Which of 13 crystals that contain gallium reaches a band gap of 3.33 eV? A deviation of up to 0.20 eV is accepted. The candidates are calculated one after the other, using r2SCAN in VASP.

Earlier calculations give the mean nearest-neighbour distance for every candidate. The table lists them.

| candidate | structure | mean nearest-neighbour distance (Å) |
|---|---|---|
| AlGaIn6N8 | P3m1 | 2.01 |
| Al5GaN6 | P4/mmm | 2.01 |
| GaSbO4 | C2/m | 1.90 |
| AlGaO3 | R3c | 1.88 |
| Ga3As2P | Imm2 | 2.39 |
| Ca3GaO | Pm-3m | 2.59 |
| HfGa2 | P6/mmm | 2.55 |
| Ta4GaTe4Se4 | F-43m | 2.56 |
| Al7Ga2InSb6As4 | Pm | 2.57 |
| Y4AlGaSb6 | Pm | 2.85 |
| GaIn2AsP2 | Cc | 2.45 |
| Al5GaN6 | P3m1 | 1.90 |
| V2Ga | I4/mmm | 2.57 |

Earlier results for crystals that contain gallium show a trend. Those with a larger mean nearest-neighbour distance mostly have a smaller band gap. This guides the choice of candidates. The first calculation is for Ga3As2P. The result is 1.36 eV. The last result is too low. A crystal with a smaller mean nearest-neighbour distance is next. This is Al5GaN6 (P4/mmm), with a mean nearest-neighbour distance of 2.01 Å. It gives 3.37 eV. The tolerance is met. This crystal is the result of the search.